### Search over biaxial strain in the (001) plane for a target maximum zone-centre phonon frequency without LO shift of B4PN3 (Cm)

Calculations (PBEsol, VASP) are used to find at which biaxial strain in the (001) plane the maximum zone-centre phonon frequency without LO shift of B4PN3 (Cm) equals 1079.6 cm⁻¹, to within 2.0 cm⁻¹. Only the settings -1.5, -0.75, 0, +0.75 and +1.5 % are available for calculation.

A first run at -1.5 % gives 1097.4 cm⁻¹. With the first value too high and the first setting already at the edge of the range, all remaining candidates lie on one side. The run at -0.75 % followed, giving 1088.7 cm⁻¹. The last two runs, joined by a straight line, put the target near +0.03 %. At 0 %, the nearest available setting, 1080.0 cm⁻¹ is obtained. This meets the target of 1079.6 cm⁻¹ within the tolerance. No further runs were made.